Target lattice parameter a for Ni2AsBr (P-6m2): search over pressure

Goal: a lattice parameter a of 3.5128 Å for Ni2AsBr (P-6m2), within 0.0040 Å, by varying the pressure. All runs use WC in SIESTA 5.4.2. Each run must use one of the following settings: 0, 5, 10 and 15 GPa.

Run 1 at 0 GPa: 3.5915 Å.

So far the value is too high. Given that pressure usually shortens the lattice parameters, 5 GPa is run next and produces 3.5588 Å.

The last two runs give a linear estimate of about 12.0 GPa, so the next run is at 10 GPa, the nearest available setting. It gives 3.5319 Å.

From a straight line through the last two results, the target lies near 13.6 GPa. At 15 GPa, the closest available setting, the result is 3.5131 Å.

That is close enough to 3.5128 Å, and no further runs are made.

For reference, the runs described above are listed below in the order they were carried out.

```
pressure (GPa)   a (Å)
0               3.5915
5               3.5588
10              3.5319
15              3.5131
```